Target: a lattice parameter a of 11.521 Å for GaInCu2O4 (C2/m), within 0.003 Å, reached by adjusting the pressure. Each run is a PBEsol calculation in the unnamed code. No settings other than 0, 2.5, 5 and 7.5 GPa are available for runs.

The first run is made at 0 GPa. Result: 11.587 Å. The value so far is too high. Since pressure usually shortens the lattice parameters, 2.5 GPa was run next. It gave 11.563 Å. A straight line through the two latest results meets the target at about 6.9 GPa. The setting 7.5 GPa is taken as nearest and gives 11.521 Å. This result lies within the tolerance, so no further runs are needed. Total: three runs.